CsTlF3 (Fm-3m): biaxial strain in the (110) plane required for a target band gap

At which biaxial strain in the (110) plane does the band gap of CsTlF3 (Fm-3m) come to 3.35 eV, within 0.01 eV? This is determined with HSE06@PBE in GPAW 26.7.0. The structures had been relaxed with PBE before these calculations. The accessible settings are limited to -1.6, -0.8, 0, +0.8 and +1.6 %.

The calculation at 0 % comes first and gives 3.33 eV. This is too low, and one run does not show which way to go, so a second run is made at −1.6 %. It gives 3.18 eV.

The result moved away from the target, so the next run is at +0.8 % in the opposite direction. It gives 3.35 eV. The result matches the target of 3.35 eV within tolerance, and no further runs are needed.

All runs described above are listed below in the order in which they were performed.

```
strain (%),band gap (eV)
0,3.33
-1.6,3.18
0.8,3.35
```